# Crystals of space group R3m that contain nitrogen screened by effective hole mass

The task is to find, among 10 crystals of space group R3m that contain nitrogen, one with an effective hole mass of 0.69 mₑ, within 0.02 mₑ. Candidates are calculated one after another with PBE in Quantum ESPRESSO 7.5. From earlier calculations we already know the band gap of every candidate, as the following table shows.

| candidate | band gap (eV) |
|---|---|
| Sc3AlInN5 | 0.9 |
| Al8P7N | 0.8 |
| AlB3N4 | 2.9 |
| Sc3InBN5 | 0.8 |
| Sc3AlGaN5 | 0.8 |
| ScInN2 | 1.2 |
| KNO3 | 3.0 |
| YSc3InN5 | 0.5 |
| Y2ScInN4 | 0.9 |
| Al3GaInN5 | 1.2 |

Earlier results for crystals of space group R3m that contain nitrogen show that those with a larger band gap mostly have a larger effective hole mass, and we use this to guide the choice.

1. We start with Al8P7N, which gives 0.43 mₑ.
2. This is too low, so we move to a crystal with a larger band gap: Sc3AlInN5, with 0.9 eV. It gives 0.61 mₑ.
3. The result is too low. Going to a larger band gap leads us to Al3GaInN5 (band gap 1.2 eV), with a result of 0.68 mₑ.

This matches the target of 0.69 mₑ within the tolerance, so this crystal is the one we were looking for, found after three runs.